# The degree of spin polarisation near the Fermi level across crystals of space group I4/mmm and the search for a chosen value

Calculations with PBEsol in SIESTA are used to search 11 crystals of space group I4/mmm for one whose degree of spin polarisation near the Fermi level comes to 23.3 %, allowing a deviation of 2.0 %, with one candidate calculated at a time. Structural relaxation had been performed earlier with PBE, and the resulting crystal structures were used as they were. For all candidates the mean atomic mass is known in advance, as the following table shows.

| candidate | mean atomic mass (u) |
|---|---|
| Fe4Co3Ni | 57 |
| Fe2Pd3Pt2 | 117 |
| TiCo3 | 56 |
| Fe2Pd3 | 86 |
| BaMnSb2 | 109 |
| FeNi3 | 58 |
| Fe2Cu3Pt2 | 99 |
| Co3Ni2Pt2 | 98 |
| MgTi2O4 | 26 |
| AlCo2Cu2 | 54 |
| SrMnPb2 | 139 |

The choice of candidates is guided by earlier results for crystals of space group I4/mmm, in which the degree of spin polarisation near the Fermi level is mostly lower where the mean atomic mass is higher.

The search opens with AlCo2Cu2, for which the degree of spin polarisation near the Fermi level comes to 66.9 %.

Because the value exceeds the target, Fe2Pd3Pt2 is tried next, since its mean atomic mass of 117 u is higher. It returns 24.1 %.

This crystal thus meets the target of 23.3 %, which concludes the search.